One at a time, candidates from 13 crystals that contain hafnium are calculated with PBE in VASP until one shows a formation energy of −0.83 eV/atom, within 0.10 eV/atom. From earlier calculations, the mean nearest-neighbour distances of the candidates are as follows.

| candidate | mean nearest-neighbour distance (Å) |
|---|---|
| Zr3HfSi8 (C222) | 2.66 |
| KHf2BiO6 (Amm2) | 2.15 |
| ZrHfNb2WN5 (Imm2) | 2.19 |
| HfTi2V2Si3 (Pm) | 2.54 |
| HfW2N3 (P-3m1) | 2.18 |
| Zr2HfNbO8 (P-4m2) | 2.07 |
| HfWC2 (R-3m) | 2.23 |
| Hf3Ni2Si3 (Cmcm) | 2.46 |
| HfSi3O8 (P-4) | 1.65 |
| HfTi3MoN5 (R3m) | 2.15 |
| Ba4ZrHfTi2O12 (Amm2) | 2.16 |
| Ba3HfTi2O9 (P-3m1) | 2.18 |
| Hf2Nb2C3 (I4/mmm) | 2.23 |

Previous results for crystals that contain hafnium show mean nearest-neighbour distance and formation energy rising mostly together, those with a larger mean nearest-neighbour distance having a higher formation energy. This guides the selection.

The search starts with Zr3HfSi8, which gives −0.55 eV/atom. The value exceeds the target, so the search moves to a smaller mean nearest-neighbour distance, taking HfTi2V2Si3 (2.54 Å). Its result is −0.38 eV/atom. With HfTi2V2Si3, the value moved away from the target instead of toward it. Evidently the mean nearest-neighbour distance is not the only factor, and the search goes on. To bring the value down, a crystal with a smaller mean nearest-neighbour distance is needed. Hf3Ni2Si3, with 2.46 Å, gives −0.88 eV/atom. The result agrees with −0.83 eV/atom within the tolerance, which identifies this crystal as the one sought.